Which share of Cd replaced by Hg gives CdTe (zinc blende) a longitudinal speed of sound of 2.70 km/s, within 0.03 km/s? Runs with PET-OMAD-S in UPET 0.3.1 settle it. Runs are possible only at the following settings: 0, 25, 50, 75 and 100 %.

At 100 % the result is 2.50 km/s. Starting at the extreme setting left a value that is too low. Every remaining setting lies on one side. The next run uses 75 % and gives 2.64 km/s. The last step moved toward the target but fell short. A run further on, at 25 %, gives 2.99 km/s. Since the target falls between 25 % and 75 %, a run at 50 % follows. It gives 2.81 km/s. Between 50 % and 75 % the result crosses 2.70 km/s, yet neither setting lands within the tolerance. No setting in between is available. The nearest result is 2.64 km/s, from 75 %. Interpolating linearly gives about 66 %.